This entry searches 11 crystals that contain hafnium for a formation energy of -0.67 eV/atom, within 0.10 eV/atom. Each candidate is calculated in turn with PBEsol in GPAW 26.7.0. The volumes per atom of the candidates come from earlier calculations. They are as follows.

```
candidate,volume per atom (Å³)
Hf4TaNb2C7 (Cm),11.669
Zr2HfSiO8 (Immm),11.384
ZrHfTi2Si2Ge2 (Pm),16.340
BaHfS3 (P3m1),24.431
Sr2HfPbO6 (Fm-3m),14.419
HfWS4 (P-4m2),18.005
ZrHfAl2Ni2 (P-62m),15.439
HfO2 (I4_1/amd),13.999
Hf3Nb2 (P3m1),20.102
Hf2SiSnO8 (Imm2),11.274
SrHfAl2O6 (P4/mmm),10.010
```

Among crystals that contain hafnium, those with a larger volume per atom mostly have a higher formation energy. The search uses this as a guide.

SrHfAl2O6 is calculated first. It gives -2.98 eV/atom. The value falls short. Moving to a larger volume per atom, the next candidate is HfWS4 (18.005 Å³). It gives -0.69 eV/atom. That is close enough to -0.67 eV/atom. This crystal is the one looked for.